Which of 9 crystals of three elements has a refractive index of 1.855, within 0.040? The refractive index is calculated with PBE+D3(BJ) in VASP 6.6.1, one candidate at a time. The minimum direct gap of each candidate is known from earlier calculations:

```
candidate        minimum direct gap (eV)
ScAlO3 (R3m)                         3.1
RbKCl2 (P4/mmm)                      5.0
AlHO2 (Pmn2_1)                       6.0
ZnPb3O4 (P4mm)                       1.8
CdH2O2 (P-3m1)                       2.0
ZnCdCl4 (P2/m)                       3.7
MgZnBr4 (P2/m)                       3.4
SrSnO2 (P4mm)                        1.2
LiHO (P2_1/m)                        4.7
```

Among crystals of three elements, a larger minimum direct gap has mostly gone with a lower refractive index in earlier results. The search uses this to pick candidates.

Candidate 1 is ZnPb3O4. The calculation gives 2.517. Too high, so a larger minimum direct gap is wanted next. LiHO, with 4.7 eV, gives 1.635. The linear estimate from the last two results is a minimum direct gap of about 4.0 eV. The closest remaining candidate is ZnCdCl4 (3.7 eV). It gives 1.874. This crystal is the one that was looked for, so the search stops here.